Which of 13 crystals of space group Imm2 has a band gap of 2.4 eV, within 0.1 eV? We calculated the band gap one candidate at a time with r2SCAN in VASP. All structures were relaxed with PBEsol before these calculations. The mean atomic mass, already known for every candidate, is listed below.

```
candidate     mean atomic mass (u)
Ba2Si3                        71.8
Sn2SeS3                       68.8
Ba4Cu4SbAsP2                  88.5
AlIn2SbN2                     67.7
Sc2Ga3Sb5                     90.8
Ta3CN2                        97.1
Al2Ga3Sb4As                   82.5
Ga2In3As2P3                   72.7
Cu2GeSe3                      72.8
BaSrTi2O6                     41.7
GaIn2P3                       65.4
Al3GaInP5                     42.0
In5SbAs2P2                    90.8
```

In earlier results for crystals of space group Imm2, the band gap was mostly smaller where the mean atomic mass was higher. The search uses this as a guide.

Starting with Sc2Ga3Sb5, we obtain 0.7 eV. As this falls short of the target, we moved to Al3GaInP5, a crystal with a lower mean atomic mass (42.0 u), which gives 1.7 eV. The result is under the target, so the next choice was BaSrTi2O6, with its lower mean atomic mass of 41.7 u. It gives 2.4 eV. This is within the tolerance, so the crystal sought has been found after three runs.